For Ni8Si7Ge (Pm), the share of Ni replaced by Pt is sought at which the mean nearest-neighbour distance equals 2.36 Å, with a tolerance of 0.01 Å. The values are obtained from calculations with r2SCAN in the unnamed plane-wave code. Only the settings 0, 37.5, 62.5, 87.5 and 100 % are accessible to calculation.

An initial calculation at 87.5 % yields 2.39 Å.

The result lies above the target. Since one run alone does not show which way to go, a further calculation follows at 37.5 %. It yields 2.33 Å.

According to a linear estimate from the last two runs, the target lies at about 62 %. The calculation is carried out at 62.5 %, the nearest available setting, and produces 2.36 Å.

With this result the target of 2.36 Å is met within the tolerance, and the search is complete.